Here we search for the biaxial strain in the (0001) plane that gives Sn3Se5S (R3) a band gap of 0.96 eV, with a tolerance of 0.01 eV, by running LAK calculations in VASP. The structures used here were relaxed beforehand with PBE+D3(BJ), another method. Runs are available at -1.5, -0.75, 0, +0.75 and +1.5 % and at no other settings.

The first run, at 0 %, gives 1.01 eV. That is too high. With one run we cannot yet tell which way to go, so we try -1.5 % next and get 1.17 eV.

The straight line through our last two points crosses the target near +0.47 %. Running at +0.75 %, the closest setting, gives 0.95 eV. With 0.95 eV at +0.75 %, the target is met, and the search is done after three runs.